Among 15 crystals that contain niobium, the one with a shear modulus of 40 GPa is to be found, to within 4 GPa. The candidates are calculated one at a time in SevenNet with SevenNet-0.

From earlier calculations, the formation energy is already available for every candidate. These values are shown below.

```
candidate      structure  formation energy (eV/atom)
Zr2NbMn8Al          P3m1                       -0.20
SrLi2TaNbO7       P4/mmm                       -2.74
BaSr2Nb3O9         P-3m1                       -2.79
Nb2CN               Imm2                       -0.55
LaNbSi2O8          I-4m2                       -2.78
Ta2NbGe6            C222                       -0.29
NbCo4W             F-43m                       -0.17
Hf3NbO8             Cmmm                       -3.19
NbW3                Cmmm                       -0.08
Y4NbBi2SbSe14       C2/m                       -0.96
Nb3Mo2CN4           Amm2                       -0.61
TaNbV4             F-43m                       -0.09
TiNb2C              R-3m                       -0.40
Nb7Cu6              R-3m                        0.01
LiNbO3              R-3c                       -2.48
```

Among crystals that contain niobium, a higher formation energy has mostly been found together with a lower shear modulus in earlier results. The search is guided by this rule. To begin with, the shear modulus of TaNbV4 is calculated. It is 47 GPa. The value is too high. The next candidate is therefore Nb7Cu6, whose formation energy of 0.01 eV/atom is higher, and 41 GPa is found for it. This crystal is therefore the one that was looked for, and the search is complete.